Target: an effective hole mass of 0.52 mₑ ± 0.06 mₑ. Candidates: 11 crystals of space group R3m. Method: r2SCAN, VASP 6.6.1, one candidate per run. Structural relaxation preceded these calculations and was done with PBEsol.

The band gap of each candidate is known from earlier calculations and is listed below.

| candidate | band gap (eV) |
|---|---|
| ScBiO3 | 3.29 |
| Al2CS | 1.18 |
| Ge7Se4S3 | 0.37 |
| MgAlInO4 | 3.32 |
| AlCuAsCl | 1.55 |
| ScBAsP | 0.50 |
| LiSbSeO | 1.56 |
| LiSbTeO | 0.91 |
| InBPN | 0.30 |
| LiSbSO | 1.71 |
| Mg3ScGaO6 | 3.30 |

The choice is guided by earlier results for crystals of space group R3m: in most of them, a larger band gap is accompanied by a larger effective hole mass.

The first candidate is Ge7Se4S3, and its effective hole mass comes out at 0.09 mₑ. Too low. Moving to a larger band gap, the search takes Al2CS, whose band gap is 1.18 eV, and obtains 0.50 mₑ. This crystal is therefore the one sought, and no further candidates are examined.